### Search among crystals that contain aluminium for a target effective hole mass

The aim was to find which of 12 crystals that contain aluminium had an effective hole mass of 0.66 mₑ, within 0.09 mₑ. The effective hole mass was calculated for one candidate at a time with LDA in GPAW 26.7.0. The crystal structures had been relaxed with PBE beforehand. Values of the band gap from earlier calculations are given below for all candidates.

<table>
<tr><th>candidate</th><th>structure</th><th>band gap (eV)</th></tr>
<tr><td>Al10SbAsP8</td><td>Pm</td><td>0.352</td></tr>
<tr><td>YScAl2O6</td><td>P-3m1</td><td>3.737</td></tr>
<tr><td>Al5GaAs3P3</td><td>P31m</td><td>1.236</td></tr>
<tr><td>AlAgSe2</td><td>I-42d</td><td>0.871</td></tr>
<tr><td>AlGaInP3</td><td>Imm2</td><td>1.191</td></tr>
<tr><td>AlGaCu2Te4</td><td>I-4</td><td>0.388</td></tr>
<tr><td>Mg2AlIn3S8</td><td>R-3m</td><td>1.434</td></tr>
<tr><td>AlGa5P6</td><td>P3m1</td><td>1.245</td></tr>
<tr><td>Sc2Al3InN6</td><td>Amm2</td><td>0.516</td></tr>
<tr><td>AlGa2InP4</td><td>Pm</td><td>1.104</td></tr>
<tr><td>Sc3AlO6</td><td>Cm</td><td>3.582</td></tr>
<tr><td>LiAlO2</td><td>P4_12_12</td><td>4.507</td></tr>
</table>

The choice was guided by earlier results for crystals that contain aluminium, in which a larger band gap mostly went with a larger effective hole mass.

1. For AlAgSe2, the first candidate, the effective hole mass came out as 0.31 mₑ.
2. Being too low, the result pointed to a larger band gap. Mg2AlIn3S8 (1.434 eV) was calculated next and gave 0.70 mₑ.

That result was within the tolerance, and the search among the crystals ended with this one.